We look for a crystal with an ionisation energy of 6.47 eV, within 0.10 eV, among 14 films that contain zinc. Each candidate is calculated separately with r2SCAN, using the unnamed code. For each candidate, the band gap has been computed before. The following table lists these values.

```
candidate          crystal structure                     film  band gap (eV)
Mg2Zn4Te3S3(010)                  Cm                    6.2 Å           2.87
Zn4TeSe2S(100)                 I-42m                    8.5 Å           0.87
LaZnPO(101)                   P4/nmm                    7.3 Å           1.44
MgZnO2(11-20)                    R3m                    8.1 Å           2.30
Zn6Cd2S7O(11-20)                   –    8 Å, O at the surface           2.41
ZnSnO3(001)                     C2/m                   17.6 Å           1.98
ZnGeN2(11-20)                    R3m                    8.1 Å           0.62
Mg5Zn2O7(100)                   C2/m                    9.4 Å           2.61
ZnS(11-20)                  wurtzite                    5.8 Å           3.29
MgZn3O4(11-20)                   R3m                    6.4 Å           2.10
LiZnP(110)                         –  14 Å, Li at the surface           1.42
Mg2Zn3CdO6(10-10)               P31m                    9.9 Å           2.05
ZnHg2SeS2(11-20)                P3m1                    8.3 Å           1.31
ZnSiO3(11-20)                    R-3                    7.1 Å           3.55
```

In earlier results for films that contain zinc, candidates with a larger band gap have mostly had a higher ionisation energy. This is used here to narrow the choice.

1. We begin with LaZnPO(101), for which the calculation gives 3.00 eV.
2. To raise the value toward the target, we move to a larger band gap with ZnSiO3(11-20), whose band gap is 3.55 eV. Its result is 7.30 eV.
3. A straight line through the last two results puts the target at a band gap of about 3.14 eV. Of the crystals left, ZnS(11-20) comes nearest (3.29 eV), and it gives 6.46 eV.

Its result matches the target of 6.47 eV within the tolerance, so the search stops after three runs with this crystal.